Our aim is to find the biaxial strain in the (111) plane at which NbC (rock salt) has a volume per atom of 11.327 Å³, within 0.020 Å³. To this end we carry out a series of AM05 calculations in VASP 6.6.1. The calculations, however, can be carried out only at -0.8, 0, +0.8 and +1.6 %, so any answer has to come from among these settings.

Starting at 0 %, we obtain 11.121 Å³. So far the result is too low. Physics tells us that stretching a crystal usually gives it more volume, and following that hint we move to +1.6 %, where the value comes out at 11.338 Å³. Since this is within the tolerance of the target, the search ends at this point. Between the runs, interpolation puts the point of exactly 11.327 Å³ near +1.519 %.